**Dependence of the lattice parameter b of Zn5HgSe2S4 (Cm) on the share of Zn replaced by Mg**

This section determines the share of Zn replaced by Mg that brings the lattice parameter b of Zn5HgSe2S4 (Cm) to 4.10 Å, to within 0.01 Å, using PBE as implemented in the unnamed code. Calculations are available only at the settings 0, 20, 60, 80 and 100 %.

The search begins at 100 %, where the result is 4.15 Å. First run: extreme setting, value too high. Only the settings on one side remain, so 80 % comes next. Result: 4.10 Å. That result is within the tolerance, and the search is complete after two runs.